This page records a search among 11 crystals that contain silicon for a maximum atomic spin moment of 2.9 μB, within 0.2 μB. Each candidate is calculated in turn with PBE+U in VASP. Values of volume per atom, known for each candidate from previous calculations, are summarised in the following table.

```
candidate            volume per atom (Å³)
Gd2Ga6Au2Si3 (I4mm)                  19.5
GdRe3MoSi2 (Pnnm)                    17.0
K2Ni3Si5O14 (P-1)                    12.1
EuRh6Si4 (P-6m2)                     14.9
MnAg2SiO4 (Pmn2_1)                   14.0
BaNi2Si2O8 (P-3m1)                   15.9
Ni4SiO7 (P6_3)                       10.2
Lu2NiSi4O12 (C2/m)                   12.2
CaMn2Si2O8 (P1)                      13.0
EuYSi4N7 (P6_3mc)                    12.0
KCr3Si2O9 (Cmcm)                     12.8
```

Among crystals that contain silicon, a larger volume per atom has mostly been found together with a larger maximum atomic spin moment in earlier results. The choice of the next candidate was guided by this.

1. The first candidate is Lu2NiSi4O12, for which 1.8 μB is obtained.
2. Too low a value is found, so the search moves to a larger volume per atom. For CaMn2Si2O8, with 13.0 Å³, 3.9 μB is obtained.
3. The linear estimate from the last two results is a volume per atom of about 12.6 Å³. The remaining candidate nearest to that is KCr3Si2O9, at 12.8 Å³, and it gave 2.9 μB.

The target of 2.9 μB is met by KCr3Si2O9, with 2.9 μB. Three runs were needed.